## Searching among films that contain oxygen for a crystal with a chosen electron affinity

The aim is to find which of 14 films that contain oxygen has an electron affinity of 3.884 eV, within 0.200 eV, calculating one candidate at a time with HSE03 in the unnamed code. As input, the calculations used structures previously relaxed with PBEsol.

Listed here is band gap for the candidates, as found in earlier calculations.

| candidate | crystal structure | film | band gap (eV) |
|---|---|---|---|
| ScZnGaO4(11-20) | R3m | 6.5 Å | 4.100 |
| Zn2CuGeO4(110) | – | 8 Å, Ge at the surface | 2.337 |
| ScInO3(11-20) | R3c | 10.8 Å | 3.263 |
| ZnCdO2(010) | Pmn2_1 | 18.3 Å | 0.641 |
| Zn2CuPbO4(110) | – | 8 Å, Pb at the surface | 1.555 |
| Y2Si2O7(110) | C2/m | 10.7 Å | 5.575 |
| SnO2(010) | Pbca | 9.7 Å | 2.998 |
| HfO2(100) | P4_2/nmc | 8.9 Å | 4.370 |
| ZrTiO4(100) | Pmn2_1 | 3.9 Å | 5.659 |
| Li2NbBiO6(11-20) | R-3 | 10.4 Å | 2.028 |
| Li2VAlO4(100) | – | 10 Å, V at the surface | 2.651 |
| TaAlO4(001) | C2/m | 12.3 Å | 5.259 |
| Y2Hf2O7(010) | C2/m | 9.4 Å | 4.756 |
| AlBiO3(11-20) | R-3 | 5.0 Å | 3.770 |

For films that contain oxygen, earlier results indicate that electron affinity mostly falls where band gap is larger. The search uses this to pick candidates.

The search begins with Y2Hf2O7(010), which gives 1.862 eV.

The value lies below the target. A candidate with a smaller band gap is needed. Li2VAlO4(100), at 2.651 eV, gives 1.555 eV.

Contrary to the rule of thumb, the value for Li2VAlO4(100) lies further off, so band gap does not settle everything. The search goes on from here. Since the result is too low, ZnCdO2(010) is chosen next for its smaller band gap of 0.641 eV, and it gives 5.455 eV.

Next, Zn2CuPbO4(110) is chosen, since its band gap of 1.555 eV lies nearest to the 1.451 eV given by a straight line through the last two results. It gives 4.038 eV.

Being within the tolerance, this crystal concludes the search.